For KZr2BiO6 (Pmm2), I searched for the strain along [010] under uniaxial stress that gives a minimum direct gap of 2.941 eV within 0.008 eV, using calculations with PBE in CP2K. My calculations are limited to the settings 0, +1.2, +2.4 and +3.6 %.

My first run, at +1.2 %, gave 2.992 eV. With the value too high and only one point so far, I needed a second run to see the trend. At +3.6 % I got 2.892 eV. A straight line through the last two runs reaches the target at about +2.4 %. The nearest setting I could use was +2.4 %, and it gave 2.942 eV. Because this result is within the tolerance of the target, I did not need any further runs.

The table below lists all of my runs in the order I made them.

<table>
<tr><th>strain (%)</th><th>minimum direct gap (eV)</th></tr>
<tr><td>1.2</td><td>2.992</td></tr>
<tr><td>3.6</td><td>2.892</td></tr>
<tr><td>2.4</td><td>2.942</td></tr>
</table>